# Tuning Bi6TeSe5 (P3m1) to a set density through the biaxial strain in the (0001) plane

Target: a density of 8.119 g/cm³ for Bi6TeSe5 (P3m1), within 0.008 g/cm³. The biaxial strain in the (0001) plane is varied. Runs use PET-OMat-S+D3(BJ) in UPET. Runs are available only at -1, 0, +1 and +2 %.

At 0 %, the first run gives 8.204 g/cm³. The value so far is too high. Since stretching a crystal usually lowers its density, the next setting is +2 %. It gives 8.113 g/cm³. This meets the target of 8.119 g/cm³. No further runs.